Finding a target effective electron mass among crystals of space group Pm

The question here was which of the 8 crystals of space group Pm reaches an effective electron mass of 0.37 mₑ to within 0.01 mₑ. I used r2SCAN+D3(BJ) in VASP and calculated the candidates one after the other. Before these calculations, I had relaxed the crystal structures with PBE+D3(BJ). For each candidate, the band gap is known from earlier calculations, as shown in the following table.

```
candidate    band gap (eV)
GeSnSeS3              0.73
Sn4Se5S3              0.82
Bi2Sb2Se3S3           0.39
SiSnSe2S2             0.40
Sb8Se5S7              1.10
BiSb3Te4Se2           0.31
Sb8SeS11              1.29
Bi2Sb2Te5S            0.44
```

Among crystals of space group Pm, a larger band gap mostly goes with a larger effective electron mass, according to earlier results. This helped me decide which candidate to try. For Sn4Se5S3, the first candidate, I got an effective electron mass of 0.31 mₑ. The value was too low. I therefore picked Sb8Se5S7, with a larger band gap of 1.10 eV, and got 0.37 mₑ. This crystal is the one I was looking for, so the search ended there.